### Finding a crystal with a chosen Young's modulus among crystals with the half-Heusler structure

The target is a Young's modulus of 227.09 GPa, within 7.00 GPa, among 8 crystals with the half-Heusler structure. Calculations with PET-OMat-S in UPET 0.3.1 were done for one candidate at a time.

Earlier calculations give the formation energy for every candidate, as shown in the following table.

```
candidate,formation energy (eV/atom)
InAgAu,-0.1046
VFeSb,-0.2030
PtIrSi,-0.6736
HfAlAu,-0.5259
ZrCoP,-0.9986
LiMgSb,-0.3806
InCuSn,-0.0101
NiSiGe,-0.2270
```

Previous results indicate that, for crystals with the half-Heusler structure, those with a higher formation energy tend to have a lower Young's modulus. I used this to select the candidates.

I began with InCuSn, which gives 51.35 GPa.

The value is below the target, so the next candidate has a lower formation energy. This is PtIrSi (-0.6736 eV/atom), which gives 225.51 GPa.

As this falls within the tolerance, this crystal is the one sought, and no further crystals were examined.